For Zn3HgS4 (Cm), the thickness of a film with (010) faces is varied until the minimum direct gap is 3.009 eV within 0.020 eV. All runs use LAK in VASP 6.6.1. The structures used here were relaxed with PBEsol in advance. Runs are possible only at the following settings: 3.9, 5.8, 7.7 and 9.6 Å.

First run at 7.7 Å: 2.640 eV. This is too low, and one run does not show which way to go. A second run at 9.6 Å gives 2.498 eV. The last step went the wrong way. On the other side, 3.9 Å gives 2.997 eV. That is close enough to the target, so the search stops here.

For reference, the complete sequence of runs is tabulated below.

```
thickness (Å),minimum direct gap (eV)
7.7,2.640
9.6,2.498
3.9,2.997
```